Goal: find the biaxial strain in the (001) plane at which the density of RuGe (P2_13) equals 10.350 g/cm³ to within 0.030 g/cm³. Method: PBEsol calculations in GPAW. For this question, the set of allowed settings is fixed: -3, -1.5, 0, +1.5 and +3 %.

We start at 0 %. The result is 10.243 g/cm³.

At this point the result is too low. It is known that stretching a crystal usually lowers its density. Applying this, the next setting is −1.5 %, and the run gives 10.363 g/cm³.

The value is close enough to the target of 10.350 g/cm³, so no further run is needed.